## A crystal with a set ionisation energy, sought among films with (11-20) faces

Which of 12 films with (11-20) faces has an ionisation energy of 5.63 eV, to within 0.09 eV? To answer this, the ionisation energy is calculated for one candidate at a time, with PBE in VASP 6.6.1.

Earlier calculations give the band gap for every candidate, as set out in the following table.

\begin{tabular}{lrrr}
\hline
candidate & crystal structure & film & band gap (eV) \\
\hline
Al5P3N2(11-20) & R3m & 7.2 Å & 1.6 \\
CdHgSeS(11-20) & P3m1 & 6.5 Å & 1.5 \\
Ga4As3P(11-20) & R3m & 10.1 Å & 0.9 \\
Li2HfF6(11-20) & P-31m & 7.5 Å & 4.5 \\
CdMoSnO6(11-20) & P312 & 8.0 Å & 1.6 \\
Cd2TeSe(11-20) & R3m & 4.5 Å & 1.9 \\
Zn3TeSeS(11-20) & P3m1 & 6.1 Å & 1.9 \\
Al2AsP(11-20) & R3m & 13.9 Å & 0.9 \\
Zn2BeHg2Te5(11-20) & R3m & 6.6 Å & 1.2 \\
BeSe(11-20) & – & 11 Å, Se at the surface & 3.1 \\
CaAl2Si2(11-20) & P-3m1 & 8.3 Å & 0.4 \\
ZnSiN2(11-20) & P3m1 & 6.2 Å & 1.2 \\
\hline
\end{tabular}

Among films with (11-20) faces, a larger band gap has mostly gone together with a higher ionisation energy in earlier results, and this is used to choose among the candidates. The search begins with CaAl2Si2(11-20), for which the calculation gives 3.92 eV. The result is below the target. We therefore move to a larger band gap and take Zn3TeSeS(11-20) (1.9 eV), which gives 5.62 eV. That matches the target, 5.63 eV, and the search ends here.